At which shear strain between [110] and [001] does the band gap of BAs (zinc blende) come to 1.05 eV, within 0.01 eV? I answered this with LDA calculations in Quantum ESPRESSO. The available settings are 0, +1.12, +2.25 and +3.38 %. No runs are possible between or beyond these values.

The first run, at 0 %, gave 1.10 eV. The first run, made at the limit of the available settings, produced a value that was too high. All remaining candidates therefore lay on one side of it, and of these I took +2.25 %, which gave 0.98 eV. The last two runs put the target at about +0.9 % on a straight line. At +1.12 %, the nearest available setting, I got 1.05 eV. Since this lies within the tolerance, no further runs were needed. The search took three runs in total.